### A step-by-step screen of crystals of space group C2/m for a wanted minimum direct gap

Our question is which of 13 crystals of space group C2/m has a minimum direct gap of 0.662 eV, allowing a tolerance of 0.100 eV. We calculate the minimum direct gap with PBEsol in SIESTA 5.4.2, one candidate after another. The structures used here were not relaxed with the same method but had been relaxed beforehand with PBE.

The following table lists the candidates together with their mean atomic mass, which is already known.

```
candidate  mean atomic mass (u)
TaAlO4                    45.32
GeSn3O8                   46.40
ScInN2                    46.95
Zr3Hf2S10                 63.42
ZrTiZn2O6                 36.58
Sc2Si2O7                  23.46
Zn2As2O7                  35.69
Ba2LaTaO6                 69.05
Ca4TeCI2                  69.22
Ba2YCu5S6                 62.40
Ga2O3                     37.49
YIn3N4                    61.17
HfPt2SnS8                 78.65
```

Earlier work on crystals of space group C2/m shows a trend that helps here, since a higher mean atomic mass tends to come with a smaller minimum direct gap. Following this trend, we can pick the next candidate more sensibly. The first candidate is Zn2As2O7, and the calculation gives a minimum direct gap of 2.046 eV. Since the result is too high, the next candidate should have a higher mean atomic mass. ScInN2, at 46.95 u, gives 1.411 eV. From a linear estimate based on the last two results, the target lies at a mean atomic mass of about 60.23 u. Among those left, YIn3N4 is nearest (61.17 u) and gives 0.623 eV. So this is the crystal we were looking for, with a result close enough to 0.662 eV. The search took three runs.